Which of 10 crystals that contain indium has an effective electron mass of 0.371 mₑ, within 0.007 mₑ? The effective electron mass is calculated with PBEsol in the unnamed code, one candidate at a time.

The table lists the band gap of each candidate from earlier calculations.

```
candidate      structure  band gap (eV)
YAlIn2O6              R3          2.540
ScInGe2O7             C2          2.926
AlInS3               R32          1.487
AlGa2In3As2P4         Cm          0.677
Al3InSb3As           R3m          0.511
CaInAgSe3             Cm          0.359
ScAlInAs3           Imm2          0.896
RbInS2            I4/mcm          2.152
AlInS2              C2/c          0.378
Y3Ga2InN6             Cm          1.257
```

In earlier results for crystals that contain indium, band gap and effective electron mass mostly rise together, a larger band gap coming with a larger effective electron mass. The next candidate is chosen accordingly. The search starts with AlGa2In3As2P4: 0.066 mₑ. That is too low, so a crystal with a larger band gap comes next: ScInGe2O7, with 2.926 eV. It gives 0.366 mₑ. This is the crystal that was looked for, and the search ends.